The task is to find the biaxial strain in the (0001) plane at which the volume per atom of In4SbAsP2 (R3m) reaches 30.808 Å³, within 0.050 Å³, using LAK calculations in VASP. Only the settings -0.8, 0, +0.8 and +1.6 % were available for the runs.

The search begins at 0 %, with a result of 30.091 Å³. The value so far is too low. Since stretching a crystal usually gives it more volume, the next setting is +0.8 %, which gives 30.450 Å³. Drawing a straight line through the last two results puts the target at about +1.60 %. Of the available settings, +1.6 % is nearest, and it gives 30.805 Å³. Here the target of 30.808 Å³ is met within the tolerance, after three runs in total.

All runs described above are listed below in the order in which they were made.

| strain (%) | volume per atom (Å³) |
|---|---|
| 0 | 30.091 |
| 0.8 | 30.450 |
| 1.6 | 30.805 |